Tuning the mean nearest-neighbour distance of Nb3Ni4WSi4 (Pm) by biaxial strain in the (001) plane

Aim: to find the biaxial strain in the (001) plane at which the mean nearest-neighbour distance of Nb3Ni4WSi4 (Pm) reaches 2.3449 Å, within 0.0010 Å. Method: LDA calculations in SIESTA. Calculations can be carried out at the following settings only: -2.4, -1.6, -0.8 and 0 %.

The first run is made at 0 % and gives 2.3691 Å. At this stage the result is too high, and stretching a crystal usually moves its atoms apart. Setting −1.6 % is therefore run next. It gives 2.3571 Å.

Not far enough yet. The next setting, −2.4 %, lies further in the same direction and returns 2.3446 Å. With this result inside the tolerance, the search is concluded. By interpolation between the runs, the setting for exactly 2.3449 Å is about −2.381 %.